Target: a band gap of 1.11 eV for CdPbS2 (P3m1), within 0.01 eV. Setting varied: pressure. Method: PBE in FLEUR. Values are available at 0, 1.5, 3 and 4.5 GPa. Other settings have no entries.

The first run, at 0 GPa, gives 1.26 eV. At the end setting of the first run, the value was too high. So the search can only move one way. 3 GPa comes next, with a result of 1.11 eV. That is within the tolerance. In total the search took two runs.